Using SevenNet-0 in SevenNet 0.13.0, we calculated the maximum zone-centre phonon frequency without LO shift of one candidate at a time, looking among 11 crystals of three elements for a value of 233.7 cm⁻¹ within 20.0 cm⁻¹. The table below lists the volume per atom of each candidate, taken from earlier calculations.

<table>
<tr><th>candidate</th><th>structure</th><th>volume per atom (Å³)</th></tr>
<tr><td>LaY4As5</td><td>R-3m</td><td>25.79</td></tr>
<tr><td>Ti5NbN6</td><td>P-3m1</td><td>9.86</td></tr>
<tr><td>MnPO4</td><td>Cmcm</td><td>11.34</td></tr>
<tr><td>TaPbSe2</td><td>P-6m2</td><td>24.94</td></tr>
<tr><td>LiBeAs</td><td>P4/nmm</td><td>14.55</td></tr>
<tr><td>Ga5InSb6</td><td>R3</td><td>31.09</td></tr>
<tr><td>LuAgF4</td><td>R-3m</td><td>14.72</td></tr>
<tr><td>AuSi2Pb2</td><td>Aea2</td><td>23.40</td></tr>
<tr><td>ZrCo2Si6</td><td>I4/mmm</td><td>15.03</td></tr>
<tr><td>Fe2Ni5Pt</td><td>Pmmm</td><td>11.63</td></tr>
<tr><td>YOF</td><td>R-3m</td><td>13.53</td></tr>
</table>

For crystals of three elements, earlier results indicated that a larger volume per atom mostly went with a lower maximum zone-centre phonon frequency without LO shift. We used this to choose among the candidates.

We began with LuAgF4 and obtained 435.9 cm⁻¹. Being too high, the result led to the choice of AuSi2Pb2, a crystal with a larger volume per atom of 23.40 Å³, which yielded 388.8 cm⁻¹. Since the last result was too high, a candidate with a larger volume per atom was taken. For LaY4As5 (25.79 Å³), 184.4 cm⁻¹ was obtained. From the last two results, a linear estimate gave a volume per atom of about 25.21 Å³. Of those not yet calculated, TaPbSe2 was nearest at 24.94 Å³. It gave 238.3 cm⁻¹. This crystal fell within the tolerance, so the search was complete after four runs.